Searching crystals of space group Cm for a target mean nearest-neighbour distance

The task is to find, among 10 crystals of space group Cm, a crystal with a mean nearest-neighbour distance of 1.92 Å, to within 0.03 Å. Each candidate is calculated separately with MACE-MPA-0+D3(BJ) in MACE 0.3.16.

The mean atomic mass needs no new calculation. Its values for all candidates are:

\begin{tabular}{lr}
\hline
candidate & mean atomic mass (u) \\
\hline
Al2BSbAs2 & 56.1 \\
Zn4Se3S & 66.3 \\
Sn3Se4S2 & 81.8 \\
AlGa6InN8 & 42.0 \\
Sb3AsTe5Se & 115.7 \\
Mg3Cd3Te5Se & 93.9 \\
Na2ZnSnSe3S & 62.4 \\
Cd5Te3Se2 & 110.3 \\
BiSb3Te3Se3 & 119.4 \\
Na2LiC3N3O3 & 14.9 \\
\hline
\end{tabular}

The search is guided by earlier results for crystals of space group Cm: where the mean atomic mass is higher, the mean nearest-neighbour distance is mostly larger too. The search begins with Al2BSbAs2, which gives 2.26 Å. The value is too high. AlGa6InN8, with a lower mean atomic mass of 42.0 u, comes next and gives 1.94 Å. With this result the target of 1.92 Å is met, and the search among the crystals is complete.